The aim is to find, among 8 crystals of space group R3m that contain oxygen, one whose maximum zone-centre phonon frequency without LO shift comes to 551.75 cm⁻¹, within 9.00 cm⁻¹. I ran PBEsol in SIESTA 5.4.2 for one candidate at a time. I already had the mean atomic mass of each candidate. The list follows.

| candidate | mean atomic mass (u) |
|---|---|
| ZnAlInO4 | 39 |
| MgCdO2 | 42 |
| Tl3AsO3 | 105 |
| BaTiO3 | 47 |
| ScInO3 | 42 |
| ScZnAlO4 | 29 |
| NaCNO | 16 |
| CoPdSeO | 65 |

In my earlier results for crystals of space group R3m that contain oxygen, those with a higher mean atomic mass mostly have a lower maximum zone-centre phonon frequency without LO shift. I used this to guide the choice, but only within crystals of space group R3m that contain oxygen.

I started with ScZnAlO4, whose maximum zone-centre phonon frequency without LO shift came out as 771.89 cm⁻¹.

The result was above the target, so the next run was ZnAlInO4, with its higher mean atomic mass of 39 u. It gave 686.34 cm⁻¹.

The last two results place the target at a mean atomic mass of about 55 u on a straight line. Nearest among the remaining crystals is BaTiO3 (47 u), which gave 519.70 cm⁻¹.

To bring the value up, I turned to a crystal with a lower mean atomic mass. That was MgCdO2, at 42 u, which gave 546.85 cm⁻¹.

With this result within the tolerance, the search is over after four runs, and this is the crystal I was after.